Matching a wanted minimum direct gap within crystals that contain iodine

We have 13 crystals that contain iodine and want one whose minimum direct gap is 3.603 eV, give or take 0.100 eV. The minimum direct gap is calculated with PBE in FLEUR, one candidate at a time. Before these calculations, we relaxed all structures with PBE+D3(BJ).

Here is the mean atomic mass of each candidate, which we already know:

| candidate | structure | mean atomic mass (u) |
|---|---|---|
| CdI2 | P3m1 | 122.1 |
| MgZnI4 | P2/m | 99.5 |
| BiIO | P4/nmm | 117.3 |
| SbI3 | R-3 | 125.6 |
| CuI | P3m1 | 95.2 |
| Rb3HI2 | P4/mmm | 85.2 |
| BeIBr | Ima2 | 71.9 |
| CdHgI4 | C2/m | 136.8 |
| Sb2I3Cl3 | P31m | 91.3 |
| YIO | P4/nmm | 77.3 |
| NaAuICl | Pmm2 | 95.6 |
| Cs3HI2 | P4/mmm | 108.9 |
| MgI2 | CdI2 type | 92.7 |

Among crystals that contain iodine, a higher mean atomic mass has mostly gone with a smaller minimum direct gap in earlier results, so that is our guide here.

Our first calculation, for Sb2I3Cl3, gives 2.215 eV. That is too low, so we moved to a crystal with a lower mean atomic mass: BeIBr, at 71.9 u. It gives 4.512 eV. Drawing a straight line through the two latest results, the target should sit at a mean atomic mass of roughly 79.6 u. Among those left, YIO is nearest at 77.3 u. Its result is 3.649 eV. This crystal meets the target of 3.603 eV, which completes the search.